**Search over biaxial strain in the (010) plane for a target mean nearest-neighbour distance of Ta5NbN6 (Cm)**

For Ta5NbN6 (Cm), the question was at which biaxial strain in the (010) plane its mean nearest-neighbour distance would equal 2.0883 Å, within 0.0009 Å. It was answered with r2SCAN calculations run in VASP 6.6.1. Runs were possible only at -0.5, 0, +0.5 and +1 %.

A first run was made at 0 %, giving 2.0828 Å. At this point the result was too low. It is known that stretching a crystal usually moves its atoms apart, so the search moved to +0.5 %. This gave 2.0889 Å.

Since this lay within the tolerance, the search was complete. Interpolated between the runs, the setting for exactly 2.0883 Å was about +0.451 %.